Among 12 crystals that contain sulfur, we seek one with a volume per atom of 31.517 Å³ within 0.600 Å³. The volume per atom is calculated for one candidate at a time with r2SCAN in VASP. Known values of mean atomic mass for the candidates are given below.

```
candidate	structure	mean atomic mass (u)
Mg2ZnCdSeS3	Cm	50
GaS	I4/mcm	51
V2SiP2S2	P-6m2	37
ScInAu2S4	P222_1	85
Zr2HfTiS6O2	C2	53
Cd5TeSe2S2	I-4m2	91
Mg4TeS3	P3m1	40
Mg5Te4S	R3m	66
Ga4TeSeS2	Amm2	69
Cu3PS3	R3c	45
Sn4Se7S	C2	88
Mg2SeS	Pmmn	40
```

Among crystals that contain sulfur, previous calculations indicate that a higher mean atomic mass generally accompanies a larger volume per atom, and the selection is made accordingly.

Calculation of the volume per atom of Mg2SeS, the first candidate, gives 18.940 Å³. This result is too low, so a crystal with a higher mean atomic mass is chosen next: Sn4Se7S, with a mean atomic mass of 88 u. It gives 32.034 Å³. With this result, the desired crystal has been found after two runs in total.